Which of the films that contain germanium has the wanted ionisation energy

Among 11 films that contain germanium, one with an ionisation energy of 5.41 eV, within 0.09 eV, is sought. Calculations with PBEsol in the unnamed code are run one candidate at a time.

Earlier calculations give the mean nearest-neighbour distance of each candidate. The table lists these values.

```
candidate           crystal structure                    film  mean nearest-neighbour distance (Å)
GeSnTeSe(11-20)                   R3m                   6.3 Å                                 2.64
Cd2Ge2As3N(110)                     –   8 Å, N at the surface                                 2.21
GeSn4Te2S3(010)                   R3m                   4.2 Å                                 2.65
Ti2Pt2SiGe(11-20)                 R3m                  10.4 Å                                 2.48
Hg5Ge3Sn2S5(11-20)                  –  9 Å, Sn at the surface                                 2.53
SrCoGe2O6(001)                   C2/c                   5.3 Å                                 1.83
Ge2Sn3C(11-20)                   P3m1                   4.1 Å                                 2.35
GeTe2O6(010)                   P2_1/c                  13.8 Å                                 1.89
GeSnTe2(11-20)                    R3m                   6.4 Å                                 2.76
Si3Ge2SnC2(11-20)                P3m1                   3.6 Å                                 2.02
TiGeO4(100)                      Cmmm                   9.6 Å                                 1.86
```

For films that contain germanium, earlier results link the mean nearest-neighbour distance and the ionisation energy. A larger mean nearest-neighbour distance mostly means a lower ionisation energy. The choice of candidates follows this rule.

For Ti2Pt2SiGe(11-20), the first candidate, the calculated ionisation energy is 4.31 eV.

This is too low, so the next candidate has a smaller mean nearest-neighbour distance: Si3Ge2SnC2(11-20), with 2.02 Å. It gives 5.00 eV.

Since the value is too low, we move to a smaller mean nearest-neighbour distance. The candidate is GeTe2O6(010) (1.89 Å), which gives 6.78 eV.

This search closes without a result. The target is 5.41 eV. The results so far place the wanted mean nearest-neighbour distance between 1.89 Å and 2.02 Å. No untried candidate has a value there. The best result was 5.00 eV, for Si3Ge2SnC2(11-20).